## A target mean nearest-neighbour distance among crystals of space group Imm2

Among 11 crystals of space group Imm2, one with a mean nearest-neighbour distance of 2.6386 Å is sought, within 0.0400 Å. The candidates are calculated one by one with PET-OMAD-S in UPET.

For every candidate, the mean atomic mass is already available. The list follows.

```
candidate,mean atomic mass (u)
Hf2Ta2NbC5,87
Ga5P4N,49
BaLaBi,162
HfTa2Nb2C5,79
LiIn2BiSeS,93
AlIn2Sb2As,96
HfSi2SnO8,40
Sc2GeTe2SeS,76
In3AsPN,77
Si3C2,22
NaNO2,17
```

The choice of candidate relies on earlier results for crystals of space group Imm2. In those results, the mean nearest-neighbour distance is mostly larger where the mean atomic mass is higher.

For NaNO2, the first candidate, the mean nearest-neighbour distance is 1.5632 Å. This lies below the target. Next is AlIn2Sb2As, whose mean atomic mass is higher, at 96 u. Its result is 2.6636 Å. The result is within the tolerance of the target. This crystal is the answer, found after two runs.